In this section, the pressure was sought at which the mean nearest-neighbour distance of Co3PtSiS2 (R-3m) reached 2.2302 Å to within 0.0020 Å. The runs were made with PBEsol in GPAW. Calculations could be performed at 0, 5, 10, 15 and 20 GPa, and at these settings alone.

At 0 GPa, the first calculation yielded 2.2631 Å.

So far the result had been too high. It is known that pressure usually brings the atoms closer together. The search therefore moved to 10 GPa, and this gave 2.2390 Å.

A straight line through the last two runs reached the target at about 13.7 GPa. The nearest available setting was 15 GPa, which gave 2.2293 Å.

It fell within the tolerance, so the search stopped at this point.